The band gap of GaIn2P3 (P3m1) is to reach 0.44 eV within 0.01 eV. The biaxial strain in the (0001) plane needed is found by calculations with PBEsol+D3 in GPAW 26.7.0. The structures used had been relaxed with PBE. Of all settings, only -1, 0, +1 and +2 % can be used for runs.

First run at 0 % gives 0.40 eV. The value is too low, and the direction is not yet known. A second run at +2 % gives 0.32 eV. A straight line through the last two results points to about -1.0 %. The nearest setting, -1 %, gives 0.44 eV. The search is complete after three runs, as this result lies within tolerance.